### Searching crystals that contain aluminium for one with the wanted mean nearest-neighbour distance

The question was which of 10 crystals that contain aluminium has a mean nearest-neighbour distance of 2.7263 Å, to within 0.0300 Å. I calculated the mean nearest-neighbour distance for one candidate at a time with r2SCAN+rVV10 in the unnamed code. The mean atomic mass of each candidate, which was already available, is shown in the table that follows.

```
candidate             mean atomic mass (u)
Al3Co2 (P-3m1)                          40
Ti2AlW (P4/mmm)                         77
TaNbAl2O8 (Cm)                          38
Sc3AlN4 (P-43m)                         27
ScAlN2 (P-6m2)                          25
Zn2AlInO5 (P6_3/mmc)                    39
Sc3AlGaN5 (R3m)                         30
TiAlCuPt (F-43m)                        83
AlInBiP (R3m)                           95
Al5Ru (I4/mcm)                          39
```

Earlier results for crystals that contain aluminium show that those with a higher mean atomic mass mostly have a larger mean nearest-neighbour distance, and I used that to guide the choice.

Sc3AlGaN5 was calculated first and gave a mean nearest-neighbour distance of 2.1579 Å.

Too low, so I moved to a crystal with a higher mean atomic mass, namely Ti2AlW (77 u), which gave 2.7308 Å.

This crystal fits the target, so no further candidates needed checking.